### Finding a crystal with the wanted band gap among crystals that contain sulfur

The target was a band gap of 2.282 eV, within 0.060 eV, and the candidates were 16 crystals that contain sulfur. I calculated them one at a time with RPBE+D3 in VASP.

The mean nearest-neighbour distance of each candidate was already known from earlier calculations:

| candidate | structure | mean nearest-neighbour distance (Å) |
|---|---|---|
| GeS2 | Pa-3 | 2.47 |
| Al4SeS3 | P3m1 | 2.36 |
| Al4SeS3 | P-3m1 | 2.36 |
| Bi2SeS2 | P2/m | 2.82 |
| GeS2 | P4_2/nmc | 2.27 |
| In2SeS | Pmn2_1 | 2.60 |
| HgS | zinc blende | 2.58 |
| Al4SeS3 | P-6m2 | 2.36 |
| Cd3HgS4 | P-43m | 2.56 |
| GaInS2 | Pmn2_1 | 2.41 |
| AlGaIn2S6 | P-6m2 | 2.46 |
| Hg2SeS | P-4m2 | 2.61 |
| GaCuS2 | Pmn2_1 | 2.43 |
| Hg4Se3S | P-43m | 2.63 |
| ZnCdGeS4 | Imma | 2.44 |
| ZnS | zinc blende | 2.33 |

Earlier results for crystals that contain sulfur showed that those with a larger mean nearest-neighbour distance mostly had a smaller band gap, so I used that to guide the choice. The search began with Hg2SeS, for which I got 0.000 eV. The result was below the target, so the next candidate needed a smaller mean nearest-neighbour distance. I chose ZnS (2.33 Å), which gave 2.312 eV. That was within the tolerance of the target, so this crystal was the one I was looking for.